Which of 11 scandium-doped crystals has a change in volume per atom of 0.19 %, within 0.04 %? Candidates are calculated one after another with GFN1-xTB in tblite. Earlier calculations give the distance to the site's neighbours of each candidate, as listed below.

```
candidate  crystal structure                      defect  mean distance to neighbours (Å)
TiMoSe2S2              P-6m2  Sc-doped, cell of 24 atoms                           2.4613
Rh                       fcc  Sc-doped, cell of 27 atoms                           2.7163
VC                 rock salt  Sc-doped, cell of 32 atoms                           2.1494
NbWMo2S8               P-6m2  Sc-doped, cell of 48 atoms                           2.4457
NbMoS4                 P-6m2  Sc-doped, cell of 24 atoms                           2.4764
W3MoS8                 P-6m2  Sc-doped, cell of 48 atoms                           2.4337
Si4SnC5                 P3m1  Sc-doped, cell of 40 atoms                           2.0515
Nb                       bcc  Sc-doped, cell of 32 atoms                           3.0107
TiS2                I4_1/amd  Sc-doped, cell of 24 atoms                           2.4304
WMoSe2S2               P-6m2  Sc-doped, cell of 24 atoms                           2.4700
TiC                rock salt  Sc-doped, cell of 32 atoms                           2.2084
```

Among scandium-doped crystals, a larger distance to the site's neighbours has mostly gone with a larger change in volume per atom in earlier results, and the search uses this to choose. A first calculation, for Sc-doped WMoSe2S2, yields 0.64 %. With the result too high, Sc-doped TiC is chosen for its smaller distance to the site's neighbours of 2.2084 Å. It returns 0.22 %. Here the crystal that was looked for is found, and no further candidates are needed.